Our goal is a lattice parameter a of 5.7201 Å, within 0.0700 Å, among 13 crystals with the fluorite structure. We run PBE in VASP 6.6.1 on one candidate at a time. Each candidate comes with a known mean atomic mass, listed below.

| candidate | mean atomic mass (u) |
|---|---|
| MnO2 | 29.0 |
| SiGe2 | 57.8 |
| IrSn2 | 143.2 |
| TiSi2 | 34.7 |
| SrF2 | 41.9 |
| ZrH2 | 31.1 |
| IrMo2 | 128.0 |
| LaH2 | 47.0 |
| NiPt2 | 149.6 |
| PdO2 | 46.1 |
| BeF2 | 15.7 |
| SrI2 | 113.8 |
| BaO2 | 56.4 |

We can use a trend from earlier results here. For crystals with the fluorite structure, those with a higher mean atomic mass mostly also have a larger lattice parameter a.

The first candidate is ZrH2, and its lattice parameter a comes out as 4.8077 Å. We are below the target. The next crystal, SiGe2, has a higher mean atomic mass (57.8 u) and gives 6.2177 Å. The last two results give a linear estimate of about 48.4 u for the mean atomic mass. Of the crystals still left, LaH2 is closest at 47.0 u. Its result is 5.6553 Å. This is the crystal we were looking for, so the search stops here.